We determine, through calculations with SevenNet-l3i5 in SevenNet, the biaxial strain in the (10-10) plane at which the mean nearest-neighbour distance of MoP (WC type) equals 2.445 Å within 0.001 Å. Runs were possible at -2, -1, 0, +1 and +2 % and at no other settings, which limits the question to these points.

The first run, at 0 %, gives 2.464 Å.

The value so far was too high. Because stretching a crystal usually moves its atoms apart, the next run used -1 %, which gave 2.453 Å.

The straight line through the two latest points crosses the target at about -1.7 %, and the nearest available setting, -2 %, yields 2.445 Å.

This meets the target of 2.445 Å within the tolerance, and the search stops.

Taken together, the runs form the sequence shown in the table below, from first to last.

```
strain (%),mean nearest-neighbour distance (Å)
0,2.464
-1,2.453
-2,2.445
```